This section determines, by PBEsol calculations in VASP 6.6.1, the pressure that brings the band gap of Mg2ZnSnO4 (I4mm) to 1.57 eV with a tolerance of 0.01 eV. The available runs are restricted to 0, 2, 4 and 6 GPa.

A first calculation at 4 GPa returns 1.66 eV. That is too high, but which way to go is not yet known from one run. A trial at 0 GPa gives 1.57 eV. The target is reached to within tolerance, and the search ends.